Using the unnamed code at the PBEsol level, we search for the strain along [001] under uniaxial stress at which Al (fcc) attains a c-axis product of resistivity and mean free path of 5.203 ×10⁻¹⁶ Ω m², to within 0.008 ×10⁻¹⁶ Ω m². The search is restricted to the discrete settings -2, -1, +1 and +2 %.

An initial run at +2 % yields 4.906 ×10⁻¹⁶ Ω m². With the extreme setting yielding an insufficient value in the first run, the remaining candidates all lie on a single side. The subsequent calculation at +1 % returns 4.948 ×10⁻¹⁶ Ω m². The direction of the last step was correct but its size too small. Continuing to −1 % gives 5.185 ×10⁻¹⁶ Ω m². Moving further in the same direction, to −2 %, is required, as the last step did not go far enough. The result is 5.205 ×10⁻¹⁶ Ω m². The target is reproduced within the tolerance, and the search terminates at this point. Interpolation between runs places the exact target of 5.203 ×10⁻¹⁶ Ω m² at approximately −1.90 %.